Among 11 crystals that contain nitrogen, which reaches a band gap of 2.7 eV to within 0.1 eV? GPAW calculations with LDA, one candidate at a time, will tell. The calculations use structures relaxed previously with r2SCAN.

The mean atomic mass of each candidate is already known:

```
candidate,structure,mean atomic mass (u)
YScAlInN4,Cm,41
Si3N4,P31c,20
HfSi3Ge2N8,C2,37
Ga2PN,P-3m1,46
ZnSi2GeN4,I-4,31
TaAgN2,R-3m,79
YGaN2,C2/m,47
GaB2N3,P3m1,22
ScIn3N4,P-43m,56
HfNbN2,Cm,75
HfMoN2,P-6m2,76
```

In earlier results for crystals that contain nitrogen, mean atomic masses and band gaps mostly move in opposite directions: a higher mean atomic mass, a smaller band gap. The selection follows this trend. The first candidate is YGaN2, with a band gap of 1.4 eV. Below the target. Next is ZnSi2GeN4, whose mean atomic mass is lower at 31 u, with a result of 0.0 eV. ZnSi2GeN4 breaks the rule of thumb: its result lies further from the target, so more than the mean atomic mass plays a part. Since that is too low, Si3N4, with a lower mean atomic mass of 20 u, is next. Result: 4.6 eV. A straight line through the last two results puts the target at a mean atomic mass of about 25 u. Nearest among the rest is GaB2N3 (22 u), which gives 2.7 eV. The crystal fits the target 2.7 eV. The search is finished.